For TiSi2 (Fddd), where does the density hit 4.266 g/cm³, to within 0.010 g/cm³, as we vary the pressure? We find out with r2SCAN in GPAW 26.7.0. We're limited here, because the only settings available for a run are 0, 3, 6 and 9 GPa.

We start at 3 GPa, which gives 4.188 g/cm³. The value so far is too low, and since pressure raises the density, the next setting to try is 6 GPa, which gives 4.264 g/cm³. That result is within the tolerance, and the search ends.